At which share of Sb replaced by As does the volume per atom of Sb (R-3m) reach 23.5 Å³, within 0.5 Å³? Calculations with PET-OMat-S in UPET should answer this. Calculations can be done at 0, 25, 50, 75 and 100 % and at no other setting.

Run one is at 75 % and yields 25.0 Å³. The value is above the target. To see which way the setting acts, we try 25 % and get 29.8 Å³. The last two runs, joined by a straight line, point to about 91 %. So the next run is at 100 %, the nearest setting available, and it gives 22.6 Å³. The search ends without a match. The target of 23.5 Å³ falls between the results for 75 % and 100 %, two neighbouring settings, and neither result is close enough. 100 % comes nearest with 22.6 Å³. Interpolating linearly puts the target at about 91 %.